A wanted density among crystals of four elements

The search is among 12 crystals of four elements. The target is a density of 5.574 g/cm³, within 0.100 g/cm³. Calculations are made singly, with PBE+D4 in CP2K 2026.2.

The mean atomic mass of each candidate is available beforehand. It is shown here.

| candidate | structure | mean atomic mass (u) |
|---|---|---|
| CaIn2AsP | P6_3mc | 75.12 |
| K4LiAlF8 | C2/m | 24.45 |
| K2NaBiF6 | P4/mmm | 42.42 |
| NaCaAlAs2 | Pmmm | 47.98 |
| Ba2CaBiN | P4/mmm | 107.55 |
| Sr2AlSbO6 | Fm-3m | 42.00 |
| CaAg2H2Cl2 | P4/mmm | 46.96 |
| AlGa2InP4 | P-4m2 | 50.64 |
| Rb3K3Ag2O2 | P-4m2 | 62.14 |
| AlGa2SbAs2 | Imm2 | 73.01 |
| Al2GaInSb4 | Pm | 90.69 |
| Zn3HgSe2S2 | P3m1 | 77.35 |

For crystals of four elements, earlier results indicate that mean atomic mass and density mostly rise together. The candidates are chosen with this in mind.

The search begins with NaCaAlAs2. It gives 2.834 g/cm³. Too low a value is found. Next comes Ba2CaBiN, whose mean atomic mass is higher, at 107.55 u. The result is 5.693 g/cm³. The result is too high. A lower mean atomic mass is therefore sought. Zn3HgSe2S2 is chosen (77.35 u), and it gives 5.634 g/cm³. This is the crystal that was looked for, and the search ends.